Finding the share of Te replaced by S that gives W3MoTe4Se4 (Pm) the lattice parameter a we want

Our goal here is a lattice parameter a of 5.560 Å for W3MoTe4Se4 (Pm), within 0.010 Å. We vary the share of Te replaced by S and calculate each setting with PBE+D3(BJ) in VASP 6.6.1. The runs are limited to 0, 25, 50, 75 and 100 %, and nothing in between.

At 75 %, our first calculation gives 5.621 Å.

We need a lower value but can't tell the direction from one run, so we check 50 %. It gives 5.700 Å.

The linear estimate from the last two runs puts the target at about 94 %. So we go to 100 %, the nearest setting we have, which gives 5.561 Å.

That falls inside the tolerance around the target, and we are done after three runs.